At which strain along a shortest lattice vector under uniaxial stress does VReS4 (single layer) reach a minimum direct gap of 1.274 eV, within 0.009 eV? PBE calculations in VASP answer this. The available settings are 0, +1.5, +3 and +4.5 %, and no others.

The run at 0 % comes out at 1.326 eV. With the extreme setting the value is too high, which leaves settings on one side only. +1.5 % comes next and gives 1.271 eV. This lies within the tolerance. Done after two runs. By interpolation, exactly 1.274 eV corresponds to about +1.42 %.